The search covers 10 crystals of three elements, with a target volume per atom of 32.1 Å³ and a tolerance of 0.6 Å³. The volume per atom of one candidate at a time is calculated with PBE+D3(BJ) in VASP 6.6.1. The table below gives the known mean atomic mass of each candidate.

```
candidate  structure  mean atomic mass (u)
As2Se3S11        P-1                    46
Zn2NCl          P3m1                    45
Al4SeS3         P3m1                    35
BiSb3Te6        C2/m                   134
NbW3Se8         Pmm2                   106
HgSe3N          C2/m                    90
Sn4Se5S3          Cm                    80
InB7N8          Imm2                    19
LiTi3Se6       P-3m1                    62
YSbTe4         P-6m2                   120
```

Among crystals of three elements, those with a higher mean atomic mass have mostly had a larger volume per atom in earlier results, and the search uses this as a guide.

The first candidate is Zn2NCl, with a calculated volume per atom of 16.6 Å³.

With the result too low, the search turns to a higher mean atomic mass. BiSb3Te6, with 134 u, gives 32.0 Å³.

The result agrees with the target of 32.1 Å³ within the tolerance. The search ends with this crystal.